This section asks one question. What biaxial strain in the (001) plane gives Si3Sn (P-4m2) a maximum zone-centre phonon frequency without LO shift of 450.47 cm⁻¹, within 1.00 cm⁻¹? Runs with PBE in GPAW settle it. Only the settings -1.6, -0.8, 0, +0.8 and +1.6 % are available for runs.

We start at 0 %. The result is 443.05 cm⁻¹. The value is too low. A single run gives no direction, so we try −0.8 %. The result is 449.88 cm⁻¹. This meets the target of 450.47 cm⁻¹ within the tolerance. The search ends after two runs.